### The ionisation energy of films with (100) faces and how to select by it

We want to find, among 15 films with (100) faces, a crystal with an ionisation energy of 3.09 eV, allowing 0.10 eV either way. The ionisation energy is calculated one candidate after another with PBEsol in GPAW. Before these calculations, the structures were relaxed with r2SCAN, a different method.

The band gap of every candidate is already known from earlier calculations, and the values are collected in the following table.

\begin{tabular}{lrrr}
\hline
candidate & crystal structure & film & band gap (eV) \\
\hline
HfSnO4(100) & P2\_1/m & 11.3 Å & 2.0 \\
Mg5Te3Se2(100) & C2/m & 4.6 Å & 1.3 \\
ZrSO(100) & P4/nmm & 9.0 Å & 1.5 \\
GaAlAs2(100) & Pmn2\_1 & 4.0 Å & 1.8 \\
LaLuO3(100) & P2\_1/m & 11.9 Å & 3.3 \\
SiGe(100) & Ama2 & 9.8 Å, H-capped & 0.9 \\
Si2Sn(100) & I-4m2 & 8.2 Å, H-capped & 0.8 \\
GaIn2SbAs2(100) & Imm2 & 8.6 Å & 1.0 \\
Sn3TeSe2(100) & Immm & 8.7 Å & 0.5 \\
AlInAsP(100) & Pmn2\_1 & 8.2 Å & 1.4 \\
InTlS2(100) & I4/mcm & 3.9 Å & 1.4 \\
AlGa2P3(100) & C2 & 5.8 Å & 0.5 \\
CaSO4(100) & Cmcm & 10.5 Å & 5.6 \\
KCdSb(100) & P4/nmm & 9.6 Å & 0.3 \\
PbHBrO(100) & Pnma & 7.3 Å & 2.8 \\
\hline
\end{tabular}

For films with (100) faces, earlier results indicate that band gap and ionisation energy mostly rise together: those with a larger band gap tend to have a higher ionisation energy. We let this steer the search.

The search opens with GaAlAs2(100), whose ionisation energy is 5.39 eV. Since the result is too high, we choose KCdSb(100), whose band gap of 0.3 eV is smaller. The calculation gives 3.15 eV. We have therefore found the crystal we were looking for, after two runs in total.